Among 11 crystals that contain chromium, a crystal with a maximum atomic spin moment of 3.32 μB, within 0.05 μB, is sought. The candidates are calculated individually with r2SCAN in the unnamed plane-wave code. The volume per atom of each candidate is known from earlier calculations and is listed below.

```
candidate,structure,volume per atom (Å³)
Cr2Pd5Pt,I4/mmm,14.72
TiCrMo2N4,P2/m,9.61
MgCr2O4,I4_1/amd,10.33
CrMoC2,P4/mmm,9.78
Cr3Fe3Sn2,P-6m2,14.24
Cr2Pd3Pt5,Pm,14.93
Ti3CrCN3,Cm,9.46
ZrCr2N3,I4/mmm,10.25
CrN,rock salt,9.15
CrBiO3,R3c,11.90
TaCrMoC3,P3m1,10.21
```

Previous calculations on crystals that contain chromium show that a larger maximum atomic spin moment is mostly found together with a larger volume per atom. The next candidate is chosen with this in mind. The first result, for CrMoC2, is 2.09 μB. The result is too low, so a crystal with a larger volume per atom is taken next: Cr2Pd3Pt5, with a volume per atom of 14.93 Å³. It gives 3.33 μB. With this result inside the tolerance, the crystal is identified and the search stops.